PBEsol calculations in VASP, one candidate at a time, are used to find which of 12 crystals of space group Pmm2 has a Debye temperature of 308.6 K to within 5.0 K. The table lists the mean atomic mass, known beforehand, for each candidate.

| candidate | mean atomic mass (u) |
|---|---|
| GaIn3As4 | 89.23 |
| AlGaIn2Sb4 | 101.67 |
| AlIn5As2P4 | 72.90 |
| AlGaSbAs | 73.35 |
| Al5InAs6 | 58.27 |
| TlCuSeS | 94.74 |
| Al3GaBiSb3 | 90.62 |
| GaInSbP | 84.32 |
| Si7Ge | 33.65 |
| AlGaIn2SbAs3 | 84.11 |
| Al2In2As3P | 67.42 |
| NiAg5Sn2 | 104.43 |

Among crystals of space group Pmm2, a higher mean atomic mass has mostly gone with a lower Debye temperature in earlier results. The search uses this to pick candidates.

Starting with Si7Ge: 567.2 K.

To bring the value down, GaIn3As4 is chosen for its higher mean atomic mass (89.23 u). Result: 252.7 K.

From the last two results on a straight line, the target lies at about 79.35 u in mean atomic mass. The run on AlGaIn2SbAs3 (84.11 u) gives 266.1 K.

Drawing a straight line through the last two results gives about 67.87 u for the mean atomic mass. Of those left, Al2In2As3P (67.42 u) is nearest: 310.4 K.

This crystal meets the target within the tolerance. The search stops here.